Target volume per atom for InAuPd2 (Heusler): a search over the pressure

I looked for the pressure at which the volume per atom of InAuPd2 (Heusler) reaches 15.630 Å³, within 0.040 Å³, by calculating it with LDA in Quantum ESPRESSO. Only 0, 2.5, 5 and 10 GPa can be used as settings.

A first run at 0 GPa results in 15.847 Å³. The value so far is too high. Since pressure lowers the volume per atom, I moved to 5 GPa, which gave 15.452 Å³. A straight line through the last two runs reaches the target at about 2.7 GPa. The nearest available setting is 2.5 GPa, which gives 15.642 Å³. This falls within the tolerance, which ends the search after three runs.